The exercise asked which of 10 crystals of space group Pmm2 that contain oxygen had a minimum direct gap of 0.38 eV, within 0.08 eV. The minimum direct gap was calculated with PBEsol in the unnamed plane-wave code, one candidate at a time.

The table below lists the formation energy of each candidate, taken from earlier calculations.

```
candidate,formation energy (eV/atom)
Sr2LaTaO6,-3.0050
CaTi2PbO6,-2.7966
SrZrTiPbO6,-2.8680
BaTi2PbO6,-2.8026
W3MoO12,-2.1382
Ta2NbPO10,-2.4001
ZrHf2SnO8,-3.0307
SrTi2PbO6,-2.8178
MgTi2PbO6,-2.5953
TaAlPb2O6,-2.2675
```

Among crystals of space group Pmm2 that contain oxygen, earlier results showed that the minimum direct gap was mostly smaller where the formation energy was higher. The search followed this trend. The first candidate was Ta2NbPO10, whose minimum direct gap came out as 0.87 eV. Since the last result was too high, a candidate with a higher formation energy was taken. For TaAlPb2O6 (-2.2675 eV/atom), 1.50 eV was obtained. The calculation for TaAlPb2O6 moved the result away from the target. The rule of thumb had not held here, so formation energy could not be the whole story, and we went on. Being too high, the result led to the choice of W3MoO12, a crystal with a higher formation energy of -2.1382 eV/atom, which yielded 0.35 eV. The value was close enough to 0.38 eV, and the search stopped with this crystal.